At which biaxial strain in the (001) plane does the volume per atom of NbFeTe4 (Pm) reach 24.85 Å³, within 0.08 Å³? Calculations with rev-vdW-DF2 in VASP 6.6.1 should answer this. The available settings are -3, -1.5, 0, +1.5 and +3 %, and no others.

We start at 0 % and get 24.49 Å³. So far the result is too low. We know that stretching a crystal usually gives it more volume. That points to +1.5 %, which gives 24.86 Å³. This meets the target, and we stop. If exactly 24.85 Å³ is wanted, interpolation between runs points to about +1.46 %.